Using r2SCAN+D3(BJ) in the unnamed plane-wave code, we calculate the change in volume per atom of 13 point defects in crystals that contain phosphorus one by one until a value of 1.8 %, within 0.1 %, is found. The distance to the site's neighbours of each candidate is known from earlier calculations and is listed in the following table.

```
candidate   crystal structure                      defect  mean distance to neighbours (Å)
In5Sb2P3                 Imm2  Te-doped, cell of 30 atoms                           2.9032
Al3GaP2N2                P3m1  In-doped, cell of 32 atoms                           2.2028
GaIn4SbP4                 R3m  Se-doped, cell of 30 atoms                           2.6829
TiPBr                    P3m1   C-doped, cell of 27 atoms                           1.9537
MgGeP2                  I-42d  In-doped, cell of 40 atoms                           2.5599
MgSnAsP            I2_12_12_1  Ca-doped, cell of 40 atoms                           2.7793
CdSnP2                  I-42d  Ga-doped, cell of 40 atoms                           2.3656
BaZn2P2                I4/mmm  Se-doped, cell of 25 atoms                           2.6312
In3CuP2Te2              P-4m2   S-doped, cell of 32 atoms                           2.6411
GaInP2                    R3m  Cd-doped, cell of 28 atoms                           2.5022
Al7GaP8                    Pm  As-doped, cell of 32 atoms                           2.4273
Ga6PN5                     Cm   O-doped, cell of 24 atoms                           2.0490
Al2PBrCl2                P2/m  Zr-doped, cell of 24 atoms                           2.5627
```

In point defects in crystals that contain phosphorus, as earlier results show, those with a larger distance to the site's neighbours mostly also have a larger change in volume per atom. The search is directed accordingly.

A first calculation for Ga-doped CdSnP2 yields −1.3 %. The result lies below the target. Moving to a larger distance to the site's neighbours, we calculate Te-doped In5Sb2P3 (distance to the site's neighbours 2.9032 Å) and find 3.5 %. The last two results define a straight line that reaches the target at a distance to the site's neighbours of about 2.7128 Å. The nearest candidate still available is Se-doped GaIn4SbP4, with 2.6829 Å, and its result is 1.7 %. The search thus ends with this crystal, which meets the target within the tolerance.